### Locating the share of O replaced by S at which YCd4SbO4 (P4/mmm) attains a target density

At which share of O replaced by S does the density of YCd4SbO4 (P4/mmm) come to 5.74 g/cm³, within 0.07 g/cm³? This question is addressed by MACE-MPA-0 calculations performed with MACE. No settings other than 0, 25, 50, 75 and 100 % were included in the calculations.

A first run is performed at 25 % and gives 6.13 g/cm³. The value so far is above the target. To establish the direction of change, a second run is made at 50 %, returning 5.72 g/cm³.

As this matches 5.74 g/cm³ within the tolerance, the procedure is complete after two runs. The interpolated setting for exactly 5.74 g/cm³ is approximately 48.8 %.